What we set out to find was the shear strain between [0001] and [1-100] that brought the mean nearest-neighbour distance of CsLaS2 (R-3m) to 3.028 Å within 0.002 Å, using PET-MAD-S 1.6 calculations in UPET. Only the settings 0, +1.5, +3 and +4.5 % are admissible for the calculations.

We started at +3 % and got 3.042 Å. The value so far was too high. One point could not tell us the direction, so a second run at 0 % was needed, and it gave 3.071 Å.

Going by a straight line through the two latest results, the target sat at roughly +4.4 %. The closest setting on offer was +4.5 %, which came out at 3.027 Å. So we had hit the target within the tolerance and stopped.